We sought the share of As replaced by P at which the lattice parameter a of AlAs (zinc blende) reaches 5.675 Å within 0.010 Å, using PBEsol calculations in the unnamed plane-wave code. Calculations are available only at the following settings: 0, 25, 50, 75 and 100 %.

We began at 50 %, which yields 5.571 Å. This lies below the target. A second run at 100 %, needed to determine the direction of change, yields 5.471 Å. Since the last step increased the deviation, we turned to the other side, at 0 %, which gives 5.675 Å. The tolerance is thus satisfied, and the search terminates after three runs.